The question is which of 9 crystals of three elements has a band gap of 1.06 eV, within 0.07 eV. The band gap is calculated with r2SCAN in VASP 6.6.1, one candidate at a time. The atomic positions and cell shapes had been optimized beforehand with PBE. The candidates are listed below together with their known mean atomic masses.

```
candidate	mean atomic mass (u)
Sn5SeS4 (C2/m)	80.1
CsOs2S6 (Fd-3m)	78.4
Cu2AgSb (P3m1)	89.2
SiGe6O8 (P6_3mc)	39.5
GeSiC2 (I-42d)	31.2
MnNiCl4 (Cmmm)	42.6
AlIn2N3 (Cmc2_1)	49.8
Hf2Si3C5 (R3m)	50.1
AlAuO2 (R-3m)	64.0
```

Earlier results for crystals of three elements show that those with a higher mean atomic mass mostly have a smaller band gap, and this trend guided the choice.

The initial candidate, GeSiC2, has a calculated band gap of 1.86 eV. This is too high, so a crystal with a higher mean atomic mass is taken next: AlIn2N3, with a mean atomic mass of 49.8 u. It gives 1.26 eV. According to a linear estimate, the target corresponds to a mean atomic mass of about 56.0 u. The candidate closest to this among those left is Hf2Si3C5 (50.1 u), with a result of 1.03 eV. This crystal is therefore the one that was sought, and the search ended there.